This page tracks a search for the share of Zn replaced by Mg that brings the lattice parameter a of Zn5HgSe2S4 (Cm) to 20.364 Å within 0.040 Å, with each run done in UPET 0.3.1 at the PET-OMAD-S level. Runs are only possible at the following settings: 0, 20, 60, 80 and 100 %.

Starting from 60 %, the result is 21.032 Å. That is above the target. To see which way the value moves, we also ran at 100 % and obtained 21.275 Å. That was the wrong direction. Going back to the other side, at 0 %, gives 20.375 Å. At 0 % we obtain 20.375 Å, close enough to 20.364 Å, and the search stops after three runs.